To find the pressure at which Al2B2AsN3 (Pmm2) has an effective electron mass of 0.30 mₑ (within 0.01 mₑ), I ran a series of PBEsol calculations with VASP. Before these calculations, all structures had been relaxed with rVV10. Runs are only possible at 0, 2, 4 and 6 GPa, so the answer has to come from one of those settings.

At 0 GPa, the first result is 0.40 mₑ.

The first run used the setting at the very end of the range, and its result was too high, so the search continued with the settings on the only side left, beginning with 2 GPa. It gave 0.30 mₑ.

That falls within the tolerance, so no further runs are needed.